Using r2SCAN in VASP, we look for the biaxial strain in the (001) plane that brings the volume per atom of NbN (I4_1md) to 11.08 Å³, within 0.04 Å³. What we have to work with is a fixed set of settings, namely -2.4, -1.2, 0, +1.2 and +2.4 %.

First we try 0 %. That gives 10.87 Å³. The value so far is too low, and since stretching a crystal usually gives it more volume, the next setting to try is +2.4 %, which gives 11.28 Å³. Drawing a straight line through the last two points puts the target near +1.2 %, so we go to +1.2 %, the closest available setting, and get 11.07 Å³. So we have hit the target of 11.08 Å³ within the tolerance, and it took three runs in total.